### Finding the pressure at which Ti2NbW3N6 (P3m1) has the desired change in volume per atom

For Ti2NbW3N6 (P3m1), the pressure is sought at which the change in volume per atom equals -0.7 % to within 0.1 %. The calculations use r2SCAN in VASP 6.6.1. Runs may be made at 2.5, 5, 7.5 and 10 GPa. No other settings are possible.

The first run, at 5 GPa, gives -1.4 %. As the value is below the target and one run cannot show the direction, the next run is at 2.5 GPa. The result is -0.7 %. This is within the tolerance, and the search ends here.